Screening crystals that contain lithium by band gap

Which of 13 crystals that contain lithium has a band gap of 3.733 eV, to within 0.100 eV? The band gap is calculated for one candidate at a time, with PW91 in FLEUR. Before these calculations, all structures were relaxed using r2SCAN.

We already know the mean atomic mass of all the candidates. The values are listed below.

| candidate | structure | mean atomic mass (u) |
|---|---|---|
| Li2BiSbS4 | Pmma | 59 |
| LiBiI4 | Imma | 121 |
| LiLaBi2 | P4/nmm | 141 |
| LiCoO2 | R-3m | 24 |
| Li3Al2 | R-3m | 15 |
| Li3Zn2 | R-3m | 30 |
| LiH | rock salt | 4 |
| Li3In2 | R-3m | 50 |
| Na3LiH4 | Pm-3m | 10 |
| Li3Ga2 | R-3m | 32 |
| NaLiH2 | P4/mmm | 8 |
| Li2Te | antifluorite | 47 |
| LiNbN2 | R-3m | 32 |

In earlier results for crystals that contain lithium, crystals with a higher mean atomic mass have usually had a smaller band gap. The search makes use of this trend.

1. The first candidate is Li3Al2, whose band gap comes out at 0.000 eV.
2. Too low. A lower mean atomic mass should help, so NaLiH2 is next, with a mean atomic mass of 8 u. It gives 3.770 eV.

That matches the target of 3.733 eV within the tolerance, and the search is complete after two runs.